Among 11 crystals of two elements, I'm looking for one whose density comes to 8.50 g/cm³, within 0.20 g/cm³. Method: HF in VASP 6.6.1, one candidate per run.

Here is the known mean atomic mass for every candidate:

| candidate | mean atomic mass (u) |
|---|---|
| SnSe (zinc blende) | 98.84 |
| CdS (zinc blende) | 72.23 |
| MgO (WC type) | 20.15 |
| CdO (rock salt) | 64.20 |
| MgS (WC type) | 28.18 |
| NbTe (WC type) | 110.25 |
| AlN (wurtzite) | 20.49 |
| CdS (rock salt) | 72.23 |
| MnO (rock salt) | 35.47 |
| NiO (zinc blende) | 37.35 |
| InAs (Amm2) | 94.87 |

Among crystals of two elements, a higher mean atomic mass has mostly gone with a higher density in earlier results, so the search uses that as a guide.

I started with AlN, which gives a density of 3.29 g/cm³. The result is below the target, so the next candidate should have a higher mean atomic mass. NbTe has 110.25 u and comes out at 8.61 g/cm³. So this crystal is the one, and no further candidates need checking.